Our aim is a lattice parameter a of 3.919 Å for NiAu3 (Cu3Au type), within 0.003 Å, by choosing the pressure. We find the right setting through EAM calculations done with LAMMPS. The settings open to us are limited to 0, 2, 4, 6 and 8 GPa, so only these can be considered.

The first run, at 8 GPa, gives 3.906 Å.

We know that pressure usually shortens the lattice parameters. With the current value too low, this points to 6 GPa as the next setting, and the run there gives 3.920 Å.

This is within the tolerance, so the search ends here.